The pressure at which ZnSnO3 (R32) reaches the target mean nearest-neighbour distance

For ZnSnO3 (R32), the mean nearest-neighbour distance is to be brought to 2.018 Å, within 0.001 Å, by varying the pressure. Calculations with r2SCAN in the unnamed code supply the values. Results can be obtained at 0, 2.5, 5 and 7.5 GPa, but not at intermediate settings.

A first calculation at 0 GPa yields 2.026 Å. The current result is too high, and pressure usually brings the atoms closer together. This points to 5 GPa as the next setting. The run there gives 2.011 Å. By a linear estimate from the two most recent runs, the target lies at about 2.7 GPa. At 2.5 GPa, the nearest available setting, the result is 2.018 Å. This meets the tolerance. The search is complete.

The runs described above are listed below in the order in which they were made.

| pressure (GPa) | mean nearest-neighbour distance (Å) |
|---|---|
| 0 | 2.026 |
| 5 | 2.011 |
| 2.5 | 2.018 |